This entry records a search for the biaxial strain in the (0001) plane at which SiGe (R-3m) attains a mean nearest-neighbour distance of 2.3806 Å to within 0.0009 Å, using Tersoff in LAMMPS. Calculations for this entry are available only at -1, -0.5, 0, +0.5 and +1 %.

The first run, at 0 %, gives 2.3758 Å. The value so far is too low, and since stretching a crystal usually moves its atoms apart, the next setting to try is +1 %, which gives 2.3852 Å. A straight line through the last two runs reaches the target at about +0.51 %. The nearest available setting is +0.5 %, which gives 2.3805 Å. This result lies within the tolerance, and the search ends.